Exercise: at which biaxial strain in the (001) plane does the minimum direct gap of AlCuSe2 (I-42d) reach 1.03 eV, within 0.01 eV? Calculations with PBEsol in VASP 6.6.1 answer this. The search is restricted to -1.5, 0, +1.5 and +3 %, since no other settings can be run.

Run 1, at 0 %, gives 0.95 eV. One run below the target fixes no direction, so a second is made at -1.5 %, giving 1.03 eV. The result meets the target 1.03 eV within the tolerance, so no further run is needed.